Goal: find which of 12 nickel-doped crystals that contain aluminium has a change in volume per atom of -2.0 %, within 0.1 %. We calculate the change in volume per atom one candidate at a time with PBEsol in the unnamed code.

Earlier calculations supply the distance to the site's neighbours of the candidates. They appear in the following table.

| candidate | crystal structure | defect | mean distance to neighbours (Å) |
|---|---|---|---|
| Al5Rh2 | P6_3/mmc | Ni-doped, cell of 28 atoms | 2.4631 |
| NbAlCo2 | Heusler | Ni-doped, cell of 32 atoms | 2.5544 |
| Al4CuW | Cmme | Ni-doped, cell of 36 atoms | 2.5430 |
| LaAlO3 | R-3c | Ni-doped, cell of 70 atoms | 1.9304 |
| Al4CuRu | I422 | Ni-doped, cell of 24 atoms | 2.4999 |
| AlPt | P2_13 | Ni-doped, cell of 64 atoms | 2.5646 |
| Al3Cu2 | P-3m1 | Ni-doped, cell of 30 atoms | 2.5670 |
| AlCu | C2/m | Ni-doped, cell of 30 atoms | 2.5453 |
| AlPt3 | I4/mcm | Ni-doped, cell of 32 atoms | 2.7008 |
| ThAl2 | cubic Laves | Ni-doped, cell of 24 atoms | 2.7029 |
| MnAlGe | P4/nmm | Ni-doped, cell of 24 atoms | 2.5714 |
| MgAl2O4 | Cmcm | Ni-doped, cell of 70 atoms | 1.9614 |

The choice follows a trend from earlier results: in nickel-doped crystals that contain aluminium, the distance to the site's neighbours and change in volume per atom mostly move in opposite directions, so a larger distance to the site's neighbours points to a smaller change in volume per atom.

Ni-doped MnAlGe goes first, with a change in volume per atom of -1.7 %. Too high. We pick Ni-doped AlPt3 with a larger distance to the site's neighbours of 2.7008 Å and obtain -0.9 %. Ni-doped AlPt3 goes the wrong way despite its distance to the site's neighbours. The distance to the site's neighbours alone does not decide the outcome, and the search goes on. We need a lower value and turn to Ni-doped ThAl2, with a larger distance to the site's neighbours of 2.7029 Å. It returns -1.9 %. This is the crystal we want, and the search ends.